The target was a density of states near the Fermi level of 0.43 states/eV per atom, within 0.01 states/eV per atom, for TaGa (Cmmm), to be reached by choosing the strain along [010] under uniaxial stress. The calculations were done with PBE in GPAW. No runs were possible at settings other than -3, -1.5, 0, +1.5 and +3 %.

The starting point was 0 %, where the value came out as 0.41 states/eV per atom.

The value fell short of the target, and one run alone gave no direction. A run at +3 % followed and gave 0.46 states/eV per atom.

The straight line through the two latest points met the target at about +1.2 %. At +1.5 %, the nearest available setting, the result was 0.43 states/eV per atom.

This met the target within the tolerance. In all, three runs were made.

Every run mentioned above appears in the table below, in the order it was made.

| strain (%) | DOS within 0.2 eV of the Fermi level (states/eV per atom) |
|---|---|
| 0 | 0.41 |
| 3 | 0.46 |
| 1.5 | 0.43 |